Search over pressure for a target maximum zone-centre phonon frequency without LO shift in SiHCl2 (P2_1/c)

The aim is to determine the pressure for which SiHCl2 (P2_1/c) attains a maximum zone-centre phonon frequency without LO shift of 2371.74 cm⁻¹, within a tolerance of 5.00 cm⁻¹. The calculations are carried out in the unnamed plane-wave code with r2SCAN+rVV10. Calculations are available only at the following settings: 0, 2, 4 and 6 GPa.

A first calculation at 0 GPa returns 2274.74 cm⁻¹. At the extreme setting used first, the value was too low. This leaves only the settings on one side to be tried. The run at 2 GPa gives 2316.58 cm⁻¹. Linear estimation from the two latest results suggests a setting of about 4.6 GPa. The nearest one available, 4 GPa, returns 2347.52 cm⁻¹. A linear estimate based on the last two results places the target near 5.6 GPa. The closest setting that can be used is 6 GPa, and it yields 2373.60 cm⁻¹. This value meets the target of 2371.74 cm⁻¹ within the tolerance, which concludes the search.